At which biaxial strain in the (0001) plane does the density of ZnS (wurtzite) reach 4.28 g/cm³, within 0.01 g/cm³? Calculations with SCAN in GPAW 26.7.0 can answer this. Runs were possible at a fixed set of settings only. These were -1.5, -1, -0.5 and 0 %.

At 0 %, the calculation gives 4.18 g/cm³.

The current value is too low. Here the physics helps, since stretching a crystal usually lowers its density. The next setting is therefore -1 %. It gives 4.24 g/cm³.

A linear estimate puts the target at roughly -1.67 %. We try -1.5 %, the nearest setting, and get 4.27 g/cm³.

The target is reached, and the search ends after three runs.